Search for the share of Hg replaced by Zn that gives Hg3Te2S (P3m1) the wanted lattice parameter a

Here the question is at what share of Hg replaced by Zn the lattice parameter a of Hg3Te2S (P3m1) comes to 4.412 Å within 0.010 Å, and it is answered by Stillinger-Weber calculations run in LAMMPS. Runs are restricted to 0, 11.1, 44.4, 77.8 and 100 %.

The first run, at 100 %, gives 4.150 Å. Here the opening run sat at a limit of the range and came out too low. The search therefore turns to the remaining side, where 77.8 % gives 4.205 Å. Still short of the target, the search continues further on at 44.4 %, where the result is 4.290 Å. Since the previous step helped but fell short, 0 % is tried next and gives 4.406 Å. That is close enough to 4.412 Å, and the search concludes after four runs.